**Search for a target elastic constant C12 among crystals that contain phosphorus**

Which of 10 crystals that contain phosphorus has an elastic constant C12 of 36.55 GPa, within 3.00 GPa? To answer this, the elastic constant C12 is computed with SevenNet-l3i5, using SevenNet 0.13.0, for one candidate at a time. For each candidate, the mean nearest-neighbour distance has already been calculated. These values are given in the table that follows.

| candidate | structure | mean nearest-neighbour distance (Å) |
|---|---|---|
| AlP | rock salt | 2.512 |
| Li2TaPO6 | P4/m | 1.888 |
| Al3GaSb2P2 | P-4m2 | 2.494 |
| Cr6As5P | R32 | 2.432 |
| Al3As2P | P3m1 | 2.423 |
| In2AsP | P-4m2 | 2.617 |
| Nb4BPS2 | P-3m1 | 2.423 |
| Al4InP5 | R3m | 2.393 |
| CaCdGeP2 | P6_3mc | 2.615 |
| In2SbP | P-4m2 | 2.689 |

Among crystals that contain phosphorus, a larger mean nearest-neighbour distance has mostly gone with a lower elastic constant C12 in earlier results, and the search makes use of this.

The search begins with Li2TaPO6, and the calculation gives 124.33 GPa. Since the result is above the target, a crystal with a larger mean nearest-neighbour distance is chosen next. This is Al3GaSb2P2, whose mean nearest-neighbour distance is 2.494 Å, and its result is 31.43 GPa. From the last two results, a linear estimate puts the target at a mean nearest-neighbour distance of about 2.461 Å. The best match among the remaining candidates is Cr6As5P, with 2.432 Å. It gives 74.18 GPa. The interval from 2.432 Å to 2.494 Å is where, according to the results and the guiding rule, the mean nearest-neighbour distance of the wanted crystal should lie. None of the candidates not yet computed falls inside it, and the search therefore ended without a result. Its closest approach was Al3GaSb2P2, at 31.43 GPa.